# TaNbIn2Fe4 (R-3m): finding the right biaxial strain in the (0001) plane for a target volume per atom

Here's the question. At what biaxial strain in the (0001) plane does the volume per atom of TaNbIn2Fe4 (R-3m) reach 14.1 Å³, within 0.1 Å³? We answer it with PBE calculations in Quantum ESPRESSO. Runs are possible at -1.2, 0, +1.2 and +2.4 %. That's the full list.

We start at 0 %. That gives 14.3 Å³.

The last value was too high. We know stretching a crystal usually gives it more volume. That tells us the side to search. -1.2 % is next, and it gives 14.1 Å³. That is inside the tolerance. We end the search after two runs.